My target is a density of 5.94 g/cm³ for BaTiO3 (C222_1), with a tolerance of 0.01 g/cm³. I vary the biaxial strain in the (001) plane and calculate each setting with PBEsol in VASP 6.6.1. I have set up calculations at 0, +0.8, +1.6 and +2.4 % only. Settings between these values are not possible.

I started at +2.4 %, which gives 5.73 g/cm³. The value so far was too low. Since stretching a crystal usually lowers its density, I moved to +0.8 %, on the side this points to, and obtained 5.87 g/cm³.

Drawing a straight line through the last two results, I estimate the target at roughly 0.00 %. I ran the closest available setting, 0 %, and got 5.94 g/cm³. This is within the tolerance, so I stopped the search after three runs.